The aim is to find, among 13 crystals that contain calcium, a crystal with a formation energy of -1.559 eV/atom, to within 0.100 eV/atom. Each candidate is calculated in turn with PBEsol in VASP. I start from the volumes per atom of the candidates, which earlier calculations provide:

| candidate | structure | volume per atom (Å³) |
|---|---|---|
| SrCaCu3O5 | Imm2 | 11.7 |
| Na2CaZrS4 | Pc | 20.9 |
| Ca3HfCrO7 | I4mm | 12.5 |
| Ba2CaSi6 | P-3m1 | 23.3 |
| Ca3TiNiO6 | R-3c | 11.7 |
| Ca2Nb2O7 | C2/m | 15.8 |
| Ca2ZrMnBi4 | P-4m2 | 27.2 |
| CaFe2As2 | I4/mmm | 15.8 |
| Ca2SnO4 | I4/mmm | 13.7 |
| CaSc2Ge2 | P4mm | 29.3 |
| Ca3La3Pb2 | R-3m | 31.4 |
| CaZnC2O6 | R-3 | 10.7 |
| Ca2Mg2OF6 | Pmmn | 12.3 |

Within crystals that contain calcium, earlier results link a larger volume per atom to a higher formation energy in most cases. I let this steer the search. The search begins with Ca2Nb2O7, with a formation energy of -3.025 eV/atom. Since the value falls short, I move to a larger volume per atom and choose Ba2CaSi6 (23.3 Å³). The result is -0.399 eV/atom. From a straight line through the two latest results, the target lies near a volume per atom of 20.0 Å³. Na2CaZrS4, with 20.9 Å³, is closest and gives -1.567 eV/atom. This crystal fits the requirement. Search complete.